This section determines the biaxial strain in the (001) plane for which Mg3CuO4 (Pm-3m) has an in-plane stress of 2.56 GPa, with a tolerance of 0.30 GPa. The calculations were done with VASP 6.6.1 at the r2SCAN level. Permitted settings for the runs: -1, -0.5, +0.5 and +1 %.

A first calculation at +0.5 % yields 1.62 GPa.
So far the value is too low. It is known that more stretching needs more tensile stress. The next setting is therefore +1 %, which gives 3.15 GPa.
Of the available settings, +0.5 % and +1 % are neighbours whose results lie on either side of the target of 2.56 GPa, both outside the tolerance. +1 % gives the closest value, 3.15 GPa. The target would be reached at about +0.81 % on a straight line between the two results.